### Transverse strain of LiLaBi2 (P4/nmm) as a function of strain along [110] under uniaxial stress

Target: a transverse strain of 0.801 % for LiLaBi2 (P4/nmm), within 0.080 %. Setting varied: strain along [110] under uniaxial stress. Method: PBE in VASP. The data set covers -1.5, -0.75, +0.75 and +1.5 % and no other settings.

First run: at -0.75 %, 0.481 %. Because a crystal that is stretched in one direction usually shrinks across it, a value that is too low calls for a move to -1.5 %. The run with -1.5 % gives 0.842 %. That is within the tolerance. In total the search took two runs.